The question addressed here is what share of Zn replaced by Cd gives ZnTe (zinc blende) a volume per atom of 32.3 Å³, to within 0.3 Å³. Each step is a calculation with PET-MAD-S 1.6, carried out in UPET. The available settings are limited to 0, 25, 50, 75 and 100 %.

The first run, at 0 %, gives 28.5 Å³. An undershoot at the very first run, which used the outermost setting, leaves a single direction open. Moving one step in that direction, to 25 %, gives 30.1 Å³. From a linear estimate the target should lie at roughly 59 %. The run is made at 50 %, the closest available setting, and returns 31.7 Å³. The direction was correct but the step too short. A run at 75 % returns 33.4 Å³. No setting meets the target. The results for the neighbouring settings 50 % and 75 % lie either side of 32.3 Å³, but neither falls within the tolerance. The closer of the two is 50 %, at 31.7 Å³, and a straight line between them reaches 32.3 Å³ at about 59 %.